At which thickness of a film with (001) faces does the mean nearest-neighbour distance of BaSi2 (P4_332) reach 2.634 Å, within 0.003 Å? I answer this question with calculations using r2SCAN in the unnamed code. Calculations are available only at the following settings: 5, 8.3, 11.7 and 15 Å.

The run at 8.3 Å, with which I began, gives 2.662 Å.

This is too high. Since one run does not tell me in which direction to move, I made a second run at 5 Å, which gives 2.633 Å. I thus arrive at 5 Å, where the value of 2.633 Å satisfies the target of 2.634 Å.